For MoSn2Se4S2 (P-3m1), which pressure gives a lattice parameter c of 17.1485 Å? Within 0.0500 Å is close enough. Calculations with rev-vdW-DF2 in VASP 6.6.1 will tell. The available settings are 0, 1.5, 3 and 4.5 GPa. No others can be run.

To begin, we take 0 GPa. This yields 17.9728 Å.
The result so far is too high. Physics gives a guide here: pressure usually shortens the lattice parameters. Following it, we choose 1.5 GPa and obtain 17.4814 Å.
On a straight line through the last two results, the target lies at about 2.5 GPa. At 3 GPa, the nearest available setting, we get 17.1617 Å.
That is close enough to 17.1485 Å. The search stops after three runs.